For V2WMoS8 (Pmm2), we search for the biaxial strain in the (010) plane that yields a volume per atom of 16.762 Å³, allowing a deviation of 0.030 Å³. Each trial is a calculation with LDA in SIESTA. For this question we are restricted to runs at -0.75, 0, +0.75 and +1.5 %.

The search opens with a run at 0 %, and the result is 16.358 Å³. The result up to this point is too low. It is known that stretching a crystal usually gives it more volume, so the setting has to be shifted accordingly, and with +1.5 % the calculation gives 16.756 Å³. That is within the tolerance around the target of 16.762 Å³, which brings the search to an end.